Searching crystals of space group Cm for a target minimum direct gap

This search asks which of 9 crystals of space group Cm has a minimum direct gap of 0.5 eV, within 0.1 eV. We calculate the minimum direct gap with PBEsol in GPAW, one candidate at a time.

The following table gives the known mean atomic mass for all candidates.

```
candidate    mean atomic mass (u)
Sc3SbTe5Se                   97.4
Si3GeC4                      25.6
MgZn2CdS4                    49.5
Mg3Cd4Te6Se                  97.7
Al2In2As3P                   67.4
Zn4S3O                       46.7
NaLuC4                       41.0
Zn5HgTe6                    107.8
Y3Al3In2N8                   43.1
```

For crystals of space group Cm, earlier results link a higher mean atomic mass to a smaller minimum direct gap in most cases, and the choice of the next candidate follows this trend.

We start with Y3Al3In2N8, whose minimum direct gap comes out as 1.3 eV. Too high, so we choose Al2In2As3P, whose mean atomic mass is higher at 67.4 u. Its result is 0.8 eV. Since the value is too high, we move to a higher mean atomic mass and calculate Sc3SbTe5Se (97.4 u), which yields 0.5 eV. That matches the target of 0.5 eV within the tolerance, and the search ends after three runs.